# The maximum zone-centre phonon frequency without LO shift of crystals that contain tin and the search for a target value

This search looked for a crystal among 10 crystals that contain tin with a maximum zone-centre phonon frequency without LO shift of 619.3 cm⁻¹, within 20.0 cm⁻¹. The maximum zone-centre phonon frequency without LO shift was computed one candidate at a time, with PBEsol in VASP.

The following table gives the bulk modulus of the candidates, which had been calculated earlier.

```
candidate              bulk modulus (GPa)
Ca6SiSnO2 (P4/mmm)                     63
GaAuPdSn (P3m1)                       111
MgZnSnO4 (Imma)                       159
Si3Ge2SnN8 (C2)                       211
Si5Sn2C (P-42m)                        85
SrSn2PbO6 (P4/mmm)                    160
Hf2GeSnO8 (P2/m)                      217
LaPdSn (half-Heusler)                  79
MgSnO3 (R-3)                          152
SiSn (P6_3/mmc)                        62
```

Earlier results for crystals that contain tin showed that those with a higher bulk modulus mostly had a higher maximum zone-centre phonon frequency without LO shift, and this was used to guide the choice of candidates. For the first candidate, SiSn, the maximum zone-centre phonon frequency without LO shift was 447.7 cm⁻¹. The value was too low. The next candidate therefore had a higher bulk modulus: GaAuPdSn, with 111 GPa, which gave 179.3 cm⁻¹. The result for GaAuPdSn did not follow the rule of thumb and moved away from the target. Other factors besides the bulk modulus must have played a part, and the search went on. Since the result was below the target, I moved to a higher bulk modulus and took Si3Ge2SnN8 (211 GPa). This gave 940.2 cm⁻¹. A straight line through the last two results put the target at a bulk modulus of about 169 GPa. Of the remaining candidates, SrSn2PbO6 came closest, with 160 GPa, and it gave 736.5 cm⁻¹. Because the result was too high, the search turned to a lower bulk modulus. MgSnO3, with a bulk modulus of 152 GPa, gave 615.4 cm⁻¹. The result was within the tolerance, so this crystal was the one looked for.